Determination of the pressure at which Al2GaInO6 (R3) attains a specified density

At which pressure does the density of Al2GaInO6 (R3) come to 5.631 g/cm³, to within 0.010 g/cm³? This is answered here by PBE calculations using Quantum ESPRESSO. The available settings are restricted to 0, 2, 4 and 6 GPa.

The first run, at 0 GPa, gives 5.492 g/cm³. A value that is too low has been obtained up to this point. Given that pressure raises the density, the next run is made at 4 GPa. The result is 5.601 g/cm³. From a straight line through the two latest points, the target is expected at about 5.1 GPa. A run at 6 GPa, the nearest possible setting, gives 5.653 g/cm³. Between the neighbouring settings 4 GPa and 6 GPa no further setting is available, and the target of 5.631 g/cm³ falls between their results. Neither result is within the tolerance. The best approximation is 5.653 g/cm³, obtained at 6 GPa. By interpolation along a straight line, the target would be reached at about 5.2 GPa.